Using PBEsol in VASP 6.6.1, candidates from 12 films that contain zirconium are calculated one after the other until one has a density of states near the Fermi level within 0.040 states/eV per atom of 1.221 states/eV per atom.

Mean nearest-neighbour distances for each candidate, from earlier calculations:

```json
[
  {"candidate": "Zr2Ti3Si10(001)", "crystal structure": "–", "film": "11 Å, Zr at the surface", "mean nearest-neighbour distance (Å)": 2.5428},
  {"candidate": "ZrTiCN(110)", "crystal structure": "P4/mmm", "film": "11.2 Å", "mean nearest-neighbour distance (Å)": 2.1495},
  {"candidate": "ZrN(110)", "crystal structure": "rock salt", "film": "8.0 Å", "mean nearest-neighbour distance (Å)": 2.1767},
  {"candidate": "ZrWC(11-20)", "crystal structure": "P3m1", "film": "6.2 Å", "mean nearest-neighbour distance (Å)": 2.0916},
  {"candidate": "Zr2Ni(101)", "crystal structure": "I4/mcm", "film": "6.0 Å", "mean nearest-neighbour distance (Å)": 2.5873},
  {"candidate": "ZrAg(001)", "crystal structure": "P4/nmm", "film": "6.5 Å", "mean nearest-neighbour distance (Å)": 2.8560},
  {"candidate": "Zr2Hf2CN3(11-20)", "crystal structure": "P-3m1", "film": "7.9 Å", "mean nearest-neighbour distance (Å)": 2.1637},
  {"candidate": "ZrCuSn2(100)", "crystal structure": "P4/nmm", "film": "8.3 Å", "mean nearest-neighbour distance (Å)": 2.7440},
  {"candidate": "Zr2Ta3(0001)", "crystal structure": "R-3m", "film": "9.8 Å", "mean nearest-neighbour distance (Å)": 2.7161},
  {"candidate": "ZrTaN2(10-10)", "crystal structure": "P-3m1", "film": "7.8 Å", "mean nearest-neighbour distance (Å)": 2.1491},
  {"candidate": "ZrTaNbP3(10-10)", "crystal structure": "–", "film": "10 Å, Zr at the surface", "mean nearest-neighbour distance (Å)": 2.5265},
  {"candidate": "SrZrPI(11-20)", "crystal structure": "R3m", "film": "6.0 Å", "mean nearest-neighbour distance (Å)": 2.7442}
]
```

For films that contain zirconium, past results show a larger mean nearest-neighbour distance usually together with a higher density of states near the Fermi level. Candidates are picked accordingly. Starting with ZrWC(11-20), the result is 0.640 states/eV per atom. Below target, so the next pick is ZrTaNbP3(10-10), whose mean nearest-neighbour distance, 2.5265 Å, is larger. Result: 0.698 states/eV per atom. With the value too low, ZrAg(001) comes next for its larger mean nearest-neighbour distance of 2.8560 Å, and it gives 2.078 states/eV per atom. The two most recent results, joined by a straight line, point to a mean nearest-neighbour distance of roughly 2.6514 Å. Zr2Ni(101), with 2.5873 Å, is the nearest remaining candidate, and its calculation gave 1.212 states/eV per atom. Close enough to 1.221 states/eV per atom. This crystal is the one, found after four runs.